Searching among crystals that contain platinum for a prescribed effective electron mass

To identify which of 13 crystals that contain platinum reaches an effective electron mass of 1.27 mₑ within 0.10 mₑ, the effective electron mass is calculated candidate by candidate with PBEsol as implemented in VASP.

The following table lists the candidates together with their minimum direct gap, taken from earlier calculations.

```
candidate	structure	minimum direct gap (eV)
Ba2NiPtO6	P3m1	1.046
CsRbPtI6	F-43m	0.336
K2PtBr6	Fm-3m	0.995
NaPt2S3	R-3m	1.013
Pt2GeCO2	Pc	0.666
Li8PtO6	R-3	2.184
Na2PtH4	I4/mmm	2.074
CdPtF6	R-3m	2.506
Rb4TiPtF12	P-3m1	2.699
Sr2PtSO6	C2/m	2.112
TaInPt	half-Heusler	1.014
Pt4Te3SeS4	R3m	0.683
K2PtS2	Immm	1.827
```

Among crystals that contain platinum, a larger minimum direct gap has been found in earlier results to go mostly with a larger effective electron mass, and the selection was guided accordingly. For TaInPt, the first crystal calculated, the effective electron mass comes out as 0.20 mₑ. The value is too low, and Na2PtH4, having a larger minimum direct gap of 2.074 eV, is therefore examined. It gives 0.52 mₑ. To raise the result, a crystal with a larger minimum direct gap is selected: CdPtF6 (2.506 eV). Its calculation yields 1.24 mₑ. This crystal meets the target within the tolerance and is thus the one being looked for.